Target: a shear modulus of 157.0 GPa, within 2.0 GPa. Candidates: 8 crystals of two elements. I calculate them one by one with MACE-MPA-0+D3(BJ), in MACE.

The mean nearest-neighbour distance of every candidate is already known from earlier calculations. I list them here.

```json
[
  {"candidate": "SnO2", "structure": "Fd-3m", "mean nearest-neighbour distance (Å)": 1.937},
  {"candidate": "GeO2", "structure": "Fd-3m", "mean nearest-neighbour distance (Å)": 1.729},
  {"candidate": "SiO2", "structure": "Fd-3m", "mean nearest-neighbour distance (Å)": 1.611},
  {"candidate": "CO2", "structure": "Fd-3m", "mean nearest-neighbour distance (Å)": 1.360},
  {"candidate": "ZrO2", "structure": "P4_2/nmc", "mean nearest-neighbour distance (Å)": 2.089},
  {"candidate": "Mg2Si", "structure": "antifluorite", "mean nearest-neighbour distance (Å)": 2.703},
  {"candidate": "CdS", "structure": "rock salt", "mean nearest-neighbour distance (Å)": 2.717},
  {"candidate": "SnSe2", "structure": "CdI2 type", "mean nearest-neighbour distance (Å)": 2.722}
]
```

Among crystals of two elements, a larger mean nearest-neighbour distance has mostly gone with a lower shear modulus in earlier results. This guides my choice.

I begin with ZrO2 and get a shear modulus of 52.2 GPa.

Too low a result was obtained, and the next candidate, CO2, was picked for its smaller mean nearest-neighbour distance of 1.360 Å. Its result is 155.8 GPa.

This is the crystal I was looking for.